For BAs (wurtzite), the share of As replaced by P is sought at which its cohesive energy comes to 4.90 eV/atom, within 0.03 eV/atom, by means of RPA@HF calculations performed with VASP. The calculations start from crystal structures that had already been relaxed with HSE06. Calculations are available only at 0, 50, 75 and 100 %, so the answer can be given only in terms of these settings.

A first calculation at 75 % gives a value of 4.73 eV/atom. This value is below the target, and to find out which way to proceed a second run is made at 0 %, which gives 4.26 eV/atom. Turning back, since the last step went the wrong way, the next run at 100 % gives 4.91 eV/atom. This lies within the tolerance of the target, and the search therefore ends here.